A search of crystals that contain aluminium for a given Young's modulus

We look for a Young's modulus of 67.92 GPa, within 6.00 GPa, among 11 crystals that contain aluminium. Each candidate gets its own SevenNet-l3i5 calculation in SevenNet 0.13.0.

The formation energy of every candidate has been calculated before. These values appear in the table.

```
candidate    structure  formation energy (eV/atom)
AlGa4AsP4          R3m                     -0.4486
AlCoCu2           Cmmm                     -0.0904
Al3CuAg           P3m1                     -0.0732
AlGaCdTe4          I-4                     -0.4388
AlNi2Cu         P4/mmm                     -0.4067
AlGa5P5N            Cm                     -0.3835
AlInAg2O4           P1                     -1.4627
Al3Cu5           P-6m2                     -0.1399
LuAlIn2O6           R3                     -2.3956
MgSc3ZnAlO8        R3m                     -2.9855
Ca2TaAlO6       P4/mmm                     -2.9919
```

The choice is guided by earlier results. For crystals that contain aluminium, a higher formation energy mostly means a lower Young's modulus.

For the first candidate, LuAlIn2O6, the Young's modulus is 183.92 GPa.

This is too high. The next candidate should have a higher formation energy. AlGa5P5N, at -0.3835 eV/atom, gives 101.17 GPa.

The result is above the target, so we pick a crystal with a higher formation energy. This is Al3CuAg, with -0.0732 eV/atom. It yields 46.31 GPa.

A straight line through the two latest results hits the target at a formation energy of roughly -0.1954 eV/atom. The best match left is Al3Cu5 with -0.1399 eV/atom. Its value is 70.43 GPa.

That is within the tolerance. The answer is Al3Cu5, with 70.43 GPa.